The aim here is to find the pressure at which Mg2Si (antifluorite) attains a lattice parameter a of 6.3355 Å, to within 0.0050 Å. The answer comes from calculations with r2SCAN, run in GPAW. Calculations are available only at the following settings: 0, 1, 2 and 3 GPa.

A first calculation at 2 GPa yields 6.2709 Å. It is well established that pressure usually shortens the lattice parameters. As the current result was too low, the setting 0 GPa was the sensible next choice, and it returned 6.3383 Å.

The result falls within the tolerance, which concludes the search. For exactly 6.3355 Å, interpolation between the runs gives a setting of about 0.08 GPa.